## Searching crystals that contain niobium for a wanted formation energy

The aim here is to find, among 15 crystals that contain niobium, one with a formation energy of −1.353 eV/atom to within 0.090 eV/atom. Each candidate is calculated in turn using PBE in VASP 6.6.1.

The mean nearest-neighbour distance of every candidate is already known from earlier calculations. The table below collects these values.

| candidate | mean nearest-neighbour distance (Å) |
|---|---|
| Nb2VN3 (Pmn2_1) | 2.155 |
| NbMoN2 (R-3m) | 2.189 |
| Sr2NbBiO6 (P4/mmm) | 2.244 |
| HfNbV2O8 (C2/m) | 1.990 |
| TiNbCo2Si2 (P2_1/m) | 2.396 |
| Ta3Nb3S4O4 (Pm) | 2.245 |
| NbRu3O8 (R-3) | 2.013 |
| Ta2NbVO10 (Pm) | 1.826 |
| NbMoN2 (P321) | 2.062 |
| TiNbVN3 (P-6m2) | 2.135 |
| LiNbO3 (P4/mbm) | 2.062 |
| LuNbGe2O8 (I-4m2) | 1.833 |
| Ti2TaNbO8 (C2/m) | 2.011 |
| NbW2Si5Ge (Cm) | 2.644 |
| Li2NbBiO6 (R32) | 1.976 |

Looking at earlier results for crystals that contain niobium, a larger mean nearest-neighbour distance usually comes with a higher formation energy. The search makes use of this.

We begin with Li2NbBiO6, whose formation energy comes out as −1.893 eV/atom. Too low, so a larger mean nearest-neighbour distance is called for. The next choice is TiNbVN3, at 2.135 Å, and it yields −1.216 eV/atom. Too high, so a smaller mean nearest-neighbour distance is called for. The next choice is NbMoN2 (P321), at 2.062 Å, and it yields −0.653 eV/atom. Against the rule of thumb, the result for NbMoN2 (P321) moved away from the target, so the mean nearest-neighbour distance is clearly not all that counts. The search continues. Since the result is above the target, the next candidate should have a smaller mean nearest-neighbour distance. We pick HfNbV2O8 (1.990 Å), which gives −2.698 eV/atom. From a linear estimate based on the last two results, the target lies at a mean nearest-neighbour distance of about 2.037 Å. Among those left, NbRu3O8 is nearest (2.013 Å) and gives −1.343 eV/atom. That settles it: this is the crystal the search set out to find.